Finding the pressure at which K2Li2AsBr (R3m) reaches a target volume per atom

The volume per atom of K2Li2AsBr (R3m) is to be brought to 31.9 Å³, within 0.2 Å³. The required pressure is found by runs with PBEsol, done in the unnamed code. The runs are limited to 0, 0.5, 1 and 2 GPa.

First, 0 GPa is tried. It gives 32.6 Å³.

The present value is too high. The side to search is set by a known relation: pressure lowers the volume per atom. Accordingly 1 GPa is used. It yields 30.5 Å³.

A straight line through the last two runs reaches the target at about 0.33 GPa. The nearest available setting is 0.5 GPa. It gives 31.5 Å³.

Between 0 GPa and 0.5 GPa, no further settings are available. The target of 31.9 Å³ falls between their results, but neither is within the tolerance. The closer value, 31.5 Å³, is given by 0.5 GPa. By a straight line between the two results, the target would be reached at about 0.32 GPa.

All runs described above are listed below in the order in which they were made.

| pressure (GPa) | volume per atom (Å³) |
|---|---|
| 0 | 32.6 |
| 1 | 30.5 |
| 0.5 | 31.5 |